This entry seeks the pressure at which Si4Ge3Sn4C5 (P3m1) has a lattice parameter c of 26.273 Å. A deviation of 0.030 Å is accepted. The runs use rev-vdW-DF2 in VASP. Each run must use one of the settings 0, 1.5, 3 and 6 GPa.

Run one is at 1.5 GPa. It gives 26.716 Å.

The value so far is too high. It is known that pressure usually shortens the lattice parameters. The next setting is chosen on the side this points to. That setting is 3 GPa. It gives 26.560 Å.

The last two runs define a straight line. It meets the target at about 5.8 GPa. At 6 GPa, the nearest setting, the value is 26.270 Å.

The tolerance is met. The search is complete after three runs.